The density of GaCuSe2 (I-42d) is to reach 5.48 g/cm³, within 0.01 g/cm³, by choice of the biaxial strain in the (110) plane. Runs use r2SCAN+D3(BJ) in the unnamed code. Runs are possible only at the following settings: 0, +0.75, +1.5 and +2.25 %.

A first run at 0 % yields 5.64 g/cm³. The value so far is too high. Since stretching a crystal usually lowers its density, the next run uses +1.5 %, which gives 5.53 g/cm³. By a straight line through the last two runs, the target lies near +2.18 %. At +2.25 %, the nearest available setting, the result is 5.48 g/cm³. This meets the target within the tolerance. The search ends after three runs.